Which of 10 crystals of four elements has a maximum zone-centre phonon frequency without LO shift of 251 cm⁻¹, within 20 cm⁻¹? The maximum zone-centre phonon frequency without LO shift is calculated for one candidate at a time with MACE-MPA-0 in MACE 0.3.16. From earlier calculations, the mean nearest-neighbour distance values are as follows.

| candidate | structure | mean nearest-neighbour distance (Å) |
|---|---|---|
| Si3Ge2SnN8 | Pm | 1.791 |
| Fe2CoPtB2 | Fmm2 | 2.176 |
| Mg2Hg2TeSe3 | Pm | 2.677 |
| FeCo2Ni4Cu | Pmm2 | 2.491 |
| HfRuPb2O6 | P4mm | 2.140 |
| TaAu3Te2S2 | Cmm2 | 2.504 |
| BaPd2SbP | P4mm | 2.722 |
| Ti3Ta3Al2C4 | P3m1 | 2.265 |
| AlGa3In2N6 | Cm | 1.963 |
| Sc6AlGaN8 | Pmm2 | 2.182 |

The choice follows a trend seen in earlier results for crystals of four elements: where the mean nearest-neighbour distance is larger, the maximum zone-centre phonon frequency without LO shift is mostly lower.

Run 1 is Ti3Ta3Al2C4. Its maximum zone-centre phonon frequency without LO shift is 650 cm⁻¹. The result exceeds the target. Next is a crystal with a larger mean nearest-neighbour distance, BaPd2SbP (2.722 Å), which gives 230 cm⁻¹. Linear estimate: mean nearest-neighbour distance about 2.699 Å. Nearest remaining candidate: Mg2Hg2TeSe3, at 2.677 Å. Result: 237 cm⁻¹. It matches the target of 251 cm⁻¹. Search complete after three runs.